Calculations with VASP at the PBE level were carried out candidate by candidate to find which of 14 crystals of space group R3m has a volume per atom of 21.5 Å³ within 0.6 Å³. The table below gives the known mean atomic mass for all candidates.

| candidate | mean atomic mass (u) |
|---|---|
| Li7S | 10 |
| Si4N | 25 |
| PrScO | 67 |
| ZrHfS3 | 73 |
| PtGe | 134 |
| Ta2SiO3 | 73 |
| Li4Ge2B | 26 |
| RbBr | 83 |
| AlBSb2 | 70 |
| ZnCdSe2 | 84 |
| AlN | 20 |
| Zr2F | 67 |
| MgZn4O | 50 |
| GaAlN2 | 31 |

For crystals of space group R3m, earlier results indicate that the volume per atom is mostly larger where the mean atomic mass is higher. We use this to guide the choice. A first calculation for AlBSb2 gives 24.2 Å³. With the result above the target, we turned to PrScO, whose mean atomic mass of 67 u is lower, and found 21.4 Å³. The search therefore ends with this crystal, which is the one that was sought.